The question is at which biaxial strain in the (0001) plane the strain normal to the plane of ZrHfS4 (P-3m1) reaches -0.300 %, within 0.060 %. It is answered by LDA calculations in SIESTA. Runs may be carried out at -1.6, -0.8, +0.8 and +1.6 %, and at no other settings.

A first run at -1.6 % gives 0.584 %. Because a crystal that is stretched in a plane usually gets thinner across it, a value that is too high indicates on which side the next setting should lie. The setting -0.8 % was taken and yielded 0.304 %.

About +0.93 % is obtained as a linear estimate from the last two runs. +0.8 % is the nearest setting available, and -0.309 % is found there. This result is accepted, as it falls within the tolerance of the target. The search required three runs.